Among 8 aluminium vacancies in crystals that contain copper, we seek one whose defect formation energy equals 1.797 eV within 0.050 eV. The defect formation energy is computed with PBE in the unnamed plane-wave code, for a single candidate per run.

For each candidate, the outward shift of the neighbours is known from previous calculations, as listed here.

```
candidate	crystal structure	defect	mean outward shift of neighbours (Å)
AlCu	R-3m	Al vacancy, cell of 31 atoms	-0.017
Al3NiCu2	P2/m	Al vacancy (site 4 of 4), cell of 23 atoms	-0.044
Al2Cu	antifluorite	Al vacancy, cell of 47 atoms	-0.007
AlCu3Ag3Sn	Pm	Al vacancy, cell of 31 atoms	0.014
Al2CuIr	Cmme	Al vacancy (12-fold site), cell of 31 atoms	-0.050
AlCu3	Fm-3m	Al vacancy, cell of 31 atoms	-0.124
AlCuSiSe4	I-4	Al vacancy, cell of 34 atoms	-0.397
Al4Cu3	C2/m	Al vacancy (next to 7 Al and 5 Cu), cell of 34 atoms	-0.040
```

For aluminium vacancies in crystals that contain copper, earlier results indicate that the defect formation energy is mostly lower when the outward shift of the neighbours is larger. The next candidate is chosen with this in mind.

We start with the Al vacancy in AlCu and obtain a defect formation energy of 0.894 eV.

The result is below the target. We therefore choose a candidate with a smaller outward shift of the neighbours, namely the Al vacancy in AlCu3 (-0.124 Å), and obtain 1.794 eV.

This value matches the target of 1.797 eV, so the crystal is the one sought, and we stop here.